Sought: which of 15 crystals of space group R3m that contain selenium has a minimum direct gap of 0.930 eV, within 0.060 eV. The minimum direct gap is calculated with r2SCAN+D3(BJ) in GPAW 26.7.0, one candidate at a time. The candidates and their formation energy, taken from earlier calculations:

```
candidate,formation energy (eV/atom)
BiSbTeSe2,-0.26
GaInSeS,-0.72
HgSnSe2,-0.22
In2SeS,-0.71
Al2TeSe,-0.59
WSeS,-0.81
ZnHgSe2,-0.52
GaInSe2,-0.65
Bi2Sb2Te5Se,-0.21
WMo3Se4S4,-0.89
Ga2SeS,-0.75
ZnCdSe2,-0.75
Al2SeS,-0.93
HgPbSe2,-0.26
Mo4Se7S,-0.80
```

Among crystals of space group R3m that contain selenium, a higher formation energy has mostly gone with a smaller minimum direct gap in earlier results. The choice is guided by this. The first candidate is Al2SeS, with a minimum direct gap of 2.852 eV. The result is too high, so a crystal with a higher formation energy is taken next: Bi2Sb2Te5Se, with -0.21 eV/atom. It gives 0.465 eV. The value lies below the target. A lower formation energy is therefore sought, and HgPbSe2, at -0.26 eV/atom, gives 0.897 eV. The target of 0.930 eV is met by this crystal. The search is complete after three runs.